Which of 13 crystals of space group I-4 has a transverse speed of sound of 2.668 km/s, within 0.050 km/s? Each candidate is calculated in turn. The calculations use PET-OMAD-S in UPET. Earlier calculations give the mean nearest-neighbour distance of each candidate. The table lists them.

```
candidate	mean nearest-neighbour distance (Å)
Mg2GeSnP4	2.41
GaAg2BSe4	2.25
AlInCu2Se4	2.42
Al2CdSe4	2.44
SiGe4SnPb2	2.53
Cd2SiSnP4	2.36
BAsO4	1.51
In2CdSe4	2.61
Sr2WMoO8	1.91
CuAgHgPbS4	2.36
HfHg2Se4	2.56
Ca2WSeO8	1.84
Ga2CdSe4	2.45
```

Earlier results for crystals of space group I-4 show a trend. Those with a larger mean nearest-neighbour distance mostly have a lower transverse speed of sound. This guides the choice. The rule applies only to crystals of space group I-4.

The first candidate is GaAg2BSe4. Its transverse speed of sound comes out at 1.703 km/s. The value falls short. A smaller mean nearest-neighbour distance should help. Ca2WSeO8 has 1.84 Å and gives 2.665 km/s. The match is found. The search ends here, after two runs.